Finding a crystal with a given electron affinity among films that contain oxygen

Using the unnamed code with r2SCAN, the electron affinity was computed candidate by candidate to find which of 15 films that contain oxygen comes to 1.852 eV within 0.100 eV. Prior to computing the properties, each structure was relaxed with PBE.

For reference, the table below lists the band gap of all candidates, taken from earlier calculations.

| candidate | crystal structure | film | band gap (eV) |
|---|---|---|---|
| RbScO2(11-20) | P6_3/mmc | 4.9 Å | 2.300 |
| KLaHf2O6(100) | Imm2 | 11.7 Å | 4.212 |
| Mg2ZnCdO4(010) | Cm | 6.7 Å | 2.185 |
| AlInO3(11-20) | R3m | 8.2 Å | 1.940 |
| GaInO3(001) | C2/m | 11.9 Å | 0.900 |
| NaLaSeO(11-20) | R3m | 8.0 Å | 2.859 |
| NaNbO3(10-11) | R-3 | 17.9 Å | 4.268 |
| VO2(100) | C2/m | 5.7 Å | 0.398 |
| V2Cd2O7(110) | C2/m | 16.6 Å | 2.918 |
| BaAu2PbO4(010) | C2/m | 3.8 Å | 0.789 |
| SrTiO3(100) | I4/mcm | 5.6 Å | 3.469 |
| MgCd3O4(010) | Cm | 7.1 Å | 1.452 |
| CoAgO2(11-20) | P6_3/mmc | 7.2 Å | 0.169 |
| ZnO(10-10) | – | 14 Å, Zn at the surface | 1.208 |
| Sr2ZrHfO6(100) | I4/m | 11.6 Å | 4.374 |

For films that contain oxygen, earlier results indicate that the electron affinity is mostly smaller where the band gap is larger. This relation was used to choose candidates.

Calculation starts with V2Cd2O7(110), which gives 4.560 eV.

The value lies above the target. The search therefore moves to Sr2ZrHfO6(100), whose band gap of 4.374 eV is larger, and obtains 1.811 eV.

Hence this crystal is the one being looked for, and no further candidates need to be examined.